The goal was to identify which of 10 crystals that contain calcium has a mean nearest-neighbour distance of 2.194 Å to within 0.050 Å. For this purpose, the mean nearest-neighbour distance was calculated with PBE in Quantum ESPRESSO, one candidate after another.

The mean atomic mass of each candidate is already known and is listed in the following table.

| candidate | mean atomic mass (u) |
|---|---|
| CaGeO3 (R-3c) | 32 |
| Sr3Ca (Cu3Au type) | 76 |
| CaHg5 (F-43m) | 174 |
| CaSnO3 (cubic perovskite) | 41 |
| Ca2VCoO6 (P4/mmm) | 29 |
| Ca2TiGeO6 (R3) | 30 |
| CsCaBr3 (P6_3/mmc) | 83 |
| Ca2ScVO6 (I4/m) | 27 |
| CaTi4O8 (R-3m) | 28 |
| CaLaGaO4 (I4mm) | 45 |

For crystals that contain calcium, a higher mean atomic mass has mostly been found alongside a larger mean nearest-neighbour distance in earlier results, which informed the order in which candidates were examined.

We began with CaTi4O8, for which the calculation yields 2.035 Å. The value falls short of the target, and we therefore selected CaSnO3, whose mean atomic mass of 41 u is higher. Its calculation gives 2.203 Å. This candidate is accordingly the crystal in question, which brought the search to an end.